### Biaxial strain in the (001) plane as a means to set the band gap of Mg4SiSnO8 (F-43m)

The target is a band gap of 3.052 eV ± 0.020 eV for Mg4SiSnO8 (F-43m). The required biaxial strain in the (001) plane is found from PBE runs in VASP 6.6.1. The accessible settings are restricted to -1.5, 0, +1.5 and +3 %.

A first calculation at 0 % yields 2.982 eV. Too low, but the trend is not yet known. A second run at +3 % yields 2.720 eV. Linear estimation puts the target at about -0.8 %. The nearest setting available is -1.5 %, giving 3.065 eV. With this result within tolerance, the search for 3.052 eV ends.